Searching among films that contain germanium for a given work function

This section seeks, among 10 films that contain germanium, a crystal whose work function equals 4.602 eV to within 0.030 eV, with each candidate calculated in turn using PBEsol as implemented in GPAW.

Previous calculations supply the mean nearest-neighbour distance of all candidates considered here, which are listed in the following table.

```
candidate	crystal structure	film	mean nearest-neighbour distance (Å)
WSiGe(100)	Cmmm	9.2 Å	2.5460
Pt2Ge3(100)	Pnma	8.2 Å	2.4632
CoPtSiGe(110)	P4mm	9.3 Å	2.3591
Si2GeC(10-10)	P6_3mc	14.7 Å	2.0244
CoNiSiGe(010)	Pmn2_1	15.8 Å	2.2934
HfTiSi2Ge2(100)	C2	8.7 Å	2.5665
TaW2Si4Ge2(010)	Cm	6.9 Å	2.5625
FeCo2Ge(110)	Heusler	4.0 Å	2.3670
MnAlGe(100)	P4/nmm	9.6 Å	2.4766
Ti2WGe6(001)	C222	13.4 Å	2.6022
```

Among films that contain germanium, a larger mean nearest-neighbour distance has mostly gone together with a smaller work function in earlier results, which provides a guide for the search. The search opens with Ti2WGe6(001), for which the work function comes to 4.014 eV. With the value too low, the next choice is CoNiSiGe(010), which has a smaller mean nearest-neighbour distance of 2.2934 Å and gives 4.785 eV. A linear estimate from the two latest results gives a mean nearest-neighbour distance of about 2.3667 Å for the target, and FeCo2Ge(110), which at 2.3670 Å comes nearest among the remaining crystals, gives 4.742 eV. The result lies above the target, so the next candidate should have a larger mean nearest-neighbour distance. This is MnAlGe(100), whose mean nearest-neighbour distance is 2.4766 Å, and it yields 4.637 eV. A linear estimate based on the last two results suggests a mean nearest-neighbour distance of about 2.5131 Å. Of the remaining crystals, WSiGe(100) (2.5460 Å) lies nearest to this, and its result is 4.500 eV. After five runs, the search ends without a match. Taken together with the rule that guided the selection, the results so far place the wanted crystal at a mean nearest-neighbour distance between 2.4766 Å and 2.5460 Å, yet none of the candidates still untried falls within that interval. The closest result obtained was that of MnAlGe(100), at 4.637 eV.